**Screening crystals of space group Cm that contain rhodium by density**

The target was a density of 5.9 g/cm³, within 0.3 g/cm³, among 10 crystals of space group Cm that contain rhodium. Calculations used PBEsol in VASP 6.6.1, one candidate at a time. Each candidate's mean atomic mass was available in advance and is tabulated here.

```json
[
  {"candidate": "Al6Co2RhRu3", "mean atomic mass (u)": 57.16},
  {"candidate": "TaCu5RhMo", "mean atomic mass (u)": 87.19},
  {"candidate": "Al4Rh3", "mean atomic mass (u)": 59.52},
  {"candidate": "Co3Rh2Ir", "mean atomic mass (u)": 95.81},
  {"candidate": "Co2NiRhRu", "mean atomic mass (u)": 76.11},
  {"candidate": "Co2RhIr", "mean atomic mass (u)": 103.25},
  {"candidate": "NiRh2Te4", "mean atomic mass (u)": 110.70},
  {"candidate": "CoNi2RhRu", "mean atomic mass (u)": 76.06},
  {"candidate": "Ni3RhRu", "mean atomic mass (u)": 76.01},
  {"candidate": "Al5Ni2Cu2Rh", "mean atomic mass (u)": 48.23}
]
```

The choice of candidates followed a trend seen in earlier results for crystals of space group Cm that contain rhodium: where the mean atomic mass was higher, the density was mostly higher as well.

For Al6Co2RhRu3, the first candidate, the result was 7.5 g/cm³. Above target, so the search moved to a lower mean atomic mass: Al5Ni2Cu2Rh (48.23 u) gave 6.0 g/cm³. It matched 5.9 g/cm³ within the tolerance, which identified it as the crystal looked for. The search took two runs.